### Finding the right biaxial strain in the (111) plane for a chosen volume per atom in Sn (diamond)

The question here is which biaxial strain in the (111) plane brings the volume per atom of Sn (diamond) to 35.634 Å³, within 0.030 Å³. We answer it with MACE-MPA-0 calculations in MACE 0.3.16. The choice is limited to the settings that can actually be calculated, namely -1, -0.5, 0, +0.5 and +1 %.

The search opens at +0.5 %, with a result of 35.961 Å³. The value so far is too high. Since stretching a crystal usually gives it more volume, the next setting to try is 0 %, which gives 35.798 Å³. Drawing a straight line through the last two results puts the target near -0.50 %. We take -0.5 %, the closest setting on offer, and get 35.631 Å³. That is within the tolerance, so the search ends here after three runs.